For KYS2 (R-3m), the question is which biaxial strain in the (0001) plane yields a strain normal to the plane of 0.6 %, within 0.1 %. The answer is sought through SevenNet-l3i5+D3(BJ) calculations performed with SevenNet. Results can be obtained at -1.5, -0.75, +0.75 and +1.5 %. Intermediate or additional settings are not available.

The run at +1.5 % returns −1.2 %. At this stage the result is too low. It is known that a crystal that is stretched in a plane usually gets thinner across it. The search therefore moves to +0.75 %, where the value is −0.6 %. From the last two runs, a linear estimate puts the target at approximately −0.75 %. The nearest setting that can be used is −0.75 %, which gives 0.6 %. The value is sufficiently close to the target of 0.6 %, and the search is complete after three runs.